**Finding a crystal with a chosen mean nearest-neighbour distance among crystals of four elements**

Out of 13 crystals of four elements, we look for one with a mean nearest-neighbour distance of 2.52 Å, within 0.02 Å, and compute the mean nearest-neighbour distance one candidate at a time with PBEsol in GPAW.

We start with what we have, the mean atomic mass of every candidate:

| candidate | structure | mean atomic mass (u) |
|---|---|---|
| LiGa2AgTe4 | I-4 | 96 |
| Ga2InBiAs2 | P3m1 | 102 |
| ZrTi2Pb3O9 | P4mm | 64 |
| TiTaNbN3 | C2/m | 61 |
| LuYSc2O6 | R3 | 45 |
| AlAuTeSe | P4mm | 108 |
| CaTiSb2S6 | R3 | 52 |
| FeCoNi5Pd | P4/mmm | 64 |
| Rb2CuAuO4 | Amm2 | 62 |
| Mg2Cd2SeS3 | Amm2 | 56 |
| Ba2TaBiO6 | C2/m | 76 |
| TiCuPbH6 | F-43m | 36 |
| Ba2Pd4Bi3As | I4mm | 140 |

If we look at earlier results for crystals of four elements, a higher mean atomic mass mostly comes with a larger mean nearest-neighbour distance. We choose the next candidate with that in mind.

The first candidate is Rb2CuAuO4, which gives 2.10 Å. The result is below the target, so we go for a higher mean atomic mass. With Ga2InBiAs2, at 102 u, we get 2.53 Å. This crystal fits 2.52 Å, and the search ends here after two runs.